### Crystals of space group Cm: locating a crystal by its effective hole mass

Question: which of 14 crystals of space group Cm has an effective hole mass of 2.273 mₑ, within 0.080 mₑ? Effective hole mass was calculated one candidate at a time with LDA in GPAW. Earlier calculations give the following minimum direct gaps for the candidates:

| candidate | minimum direct gap (eV) |
|---|---|
| ZrTi2GeO8 | 2.682 |
| HfTi2Pb3O9 | 2.332 |
| Si7Ge3 | 0.799 |
| Ga2AsP | 1.051 |
| AlGa2In2As5 | 0.316 |
| YSc3InN5 | 1.241 |
| Ta2O5 | 3.149 |
| Al3GaSbAs3 | 1.050 |
| TiZnTeO6 | 1.969 |
| Zn6Te3SeS2 | 0.936 |
| Cs2Cd2Sb2SeS5 | 1.266 |
| Cs2Pb2Br3Cl3 | 1.433 |
| Mg6Te3SeS2 | 2.036 |
| WMoSe3S | 1.295 |

The choice is guided by earlier results for crystals of space group Cm, where a larger minimum direct gap mostly came with a larger effective hole mass.

1. I started with Cs2Pb2Br3Cl3. Result: 0.177 mₑ.
2. Since the value is too low, a larger minimum direct gap is needed. Ta2O5, with 3.149 eV, gives 2.219 mₑ.

Ta2O5 is on target at 2.219 mₑ. That took two runs.